## Finding the biaxial strain in the (001) plane that gives Al4Co2RhRu (I4/mmm) a chosen volume per atom

This search asks which biaxial strain in the (001) plane gives Al4Co2RhRu (I4/mmm) a volume per atom of 12.150 Å³, with a tolerance of 0.030 Å³. The answer comes from a series of calculations with HSE06 in the unnamed plane-wave code. Only -1.5, -0.75, 0, +0.75 and +1.5 % are available as settings for the runs, and any answer must be chosen from among them.

We begin with a first run at -0.75 %, which gives 12.028 Å³. With a value that is too low, we can use what physics tells us to pick the next setting. In this case stretching a crystal usually gives it more volume, which points toward 0 %, and that setting gives 12.158 Å³. The result lies within the tolerance, which means the search is finished. Reaching 12.150 Å³ took two runs.